The aim is to find the strain along [1-100] under uniaxial stress at which the volume per atom of CoPdO2 (R-3m) reaches 9.900 Å³, within 0.010 Å³. Calculations with PBEsol in VASP are used to answer this. Calculations are available only at the settings -4.5, -3, -1.5 and 0 %.

The first run, at −4.5 %, gives 9.864 Å³. At this stage the value was too low. It is known that stretching a crystal usually gives it more volume. The search therefore turned to −3 %, and the result was 9.933 Å³. Although the target of 9.900 Å³ lies between the results for −4.5 % and −3 %, which are adjacent settings, neither result is within the tolerance. Of the two, −3 % comes closest, giving 9.933 Å³. Interpolating linearly between them, the target would be reached at about −3.7 %.